The aim of this numerical experiment is to find the pressure at which the minimum direct gap of SrO (rock salt) reaches 3.617 eV, within 0.030 eV, using SCAN calculations in VASP. Only the settings 0, 5, 10 and 20 GPa are admissible in the runs, which means that the search proceeds over these values alone.

The first run, at 0 GPa, gives 3.824 eV.

With the first run placed at the outermost setting and its result above the target, every remaining candidate lies on one side. The next step is 10 GPa, and it gives 3.696 eV.

Drawing a straight line through the two most recent results, we estimate that the target is reached near 16.2 GPa. We therefore run at 20 GPa, the closest available setting, and obtain 3.561 eV.

The search ends without a setting that satisfies the tolerance. Settings 10 GPa and 20 GPa are neighbours and their results enclose the target of 3.617 eV, yet both miss it by more than allowed. Interpolating linearly between them places the target near 15.9 GPa, while the closest actual result, 3.561 eV, belongs to 20 GPa.